Using Quantum ESPRESSO 7.5 with PBEsol, I went through 10 crystals of two elements one at a time to find one with an entropy at 298 K of 21.8 J/(K·mol of atoms), within 0.8 J/(K·mol of atoms). Earlier calculations give the mean nearest-neighbour distance of every candidate, listed below.

```
candidate           mean nearest-neighbour distance (Å)
InAs (wurtzite)                                   2.634
CuPd (CsCl type)                                  2.564
Al2Os (I4/mmm)                                    2.603
RuP4 (P2_1/c)                                     2.212
AlRh (CsCl type)                                  2.575
TiB2 (P6/mmm)                                     1.949
AgMo3 (Cu3Au type)                                2.790
LiIr (WC type)                                    2.638
HfN (rock salt)                                   2.248
LaSb (rock salt)                                  3.225
```

Earlier results for crystals of two elements show that those with a larger mean nearest-neighbour distance mostly have a higher entropy at 298 K as well. That guides which candidate to try.

Starting with RuP4, the calculated entropy at 298 K is 18.6 J/(K·mol of atoms). That's too low, so next is a crystal with a larger mean nearest-neighbour distance: HfN, at 2.248 Å. It gives 22.1 J/(K·mol of atoms). That matches the target of 21.8 J/(K·mol of atoms), and the search is done after two runs.